This search concerns PbF2 (fluorite): which pressure gives a lattice parameter a of 5.6991 Å, within 0.0200 Å? Each run is a PBEsol calculation in VASP. Only the settings 0, 5, 10, 15 and 20 GPa are available, so the search is limited to these values.

We start at 0 GPa and get 5.8929 Å. The value so far is too high. Since pressure usually shortens the lattice parameters, we move to 10 GPa, which gives 5.6972 Å. The value lies within the tolerance of the target, so no further runs are needed.